This page records a search among 15 crystals of space group R-3c for a band gap of 2.4 eV (tolerance 0.1 eV). Calculations were done one by one with r2SCAN in VASP.

For each candidate, the formation energy from earlier calculations is as follows.

| candidate | formation energy (eV/atom) |
|---|---|
| Pd3C | 0.13 |
| Ga2Se3 | -0.49 |
| LaCrS3 | -1.72 |
| ZnSe3C | 0.19 |
| LaCrO3 | -3.22 |
| LuScO3 | -3.62 |
| YAlO3 | -3.68 |
| Ca4PdO6 | -2.57 |
| LaCoO3 | -2.60 |
| Y2Se3 | -2.19 |
| LaCrSe3 | -1.49 |
| Fe3C | 0.13 |
| NiBiO3 | -1.11 |
| TaCu5 | 0.17 |
| TiBO3 | -2.87 |

Among crystals of space group R-3c, a higher formation energy has mostly gone with a smaller band gap in earlier results, so I let that guide which candidate to try.

1. The first candidate is Fe3C, and its band gap comes out as 0.0 eV.
2. Too low. I moved to LaCrS3, whose formation energy is lower at -1.72 eV/atom, and got 0.7 eV.
3. That is too low, so next is a crystal with a lower formation energy: LaCrO3, with -3.22 eV/atom. It gives 2.4 eV.

This crystal fits the target within the tolerance, and I stopped the search after three runs.